## Search over share of Sn replaced by Ge for a chosen band gap of Sn2Se3S (single layer)

Which share of Sn replaced by Ge gives Sn2Se3S (single layer) a band gap of 0.37 eV, within 0.04 eV? Each run is an r2SCAN calculation in VASP 6.6.1. All geometries come from a prior relaxation with PBEsol. Calculations can be done at 0, 25, 50 and 75 % only.

Starting at 0 %, the result is 1.11 eV. With the first run at one end of the range and its value too high, there is only one direction left to search. 25 % comes next and yields 0.76 eV.

A straight line through the last two runs reaches the target at about 53 %. Nearest available setting: 50 %, giving 0.56 eV. On a straight line through the last two runs, the target falls at about 74 %. The run at 75 %, closest to that, gives 0.35 eV. This is within the tolerance, so the search ends.